Tuning the minimum direct gap of Mo3Te2Se3S (single layer) through the biaxial strain in its plane

Sought is the biaxial strain in its plane at which Mo3Te2Se3S (single layer) has a minimum direct gap of 1.390 eV (within 0.007 eV). Calculations with LDA in CP2K 2026.2 are used for this. The crystal structures had been relaxed with PBEsol before these calculations. Runs may be carried out at -0.5, 0, +0.5 and +1 %, and at no other settings.

A starting run at 0 % yields 1.435 eV.

The value is too high. Since the direction is not yet known, +1 % is tried next, and 1.342 eV is obtained.

About +0.48 % is obtained as a linear estimate from the last two runs. +0.5 % is the nearest setting available, and 1.389 eV is found there.

The search ends at +0.5 %, where 1.389 eV is obtained, after three runs.

The table below lists every run described above, in the order in which it was performed.

```
strain (%),minimum direct gap (eV)
0,1.435
1,1.342
0.5,1.389
```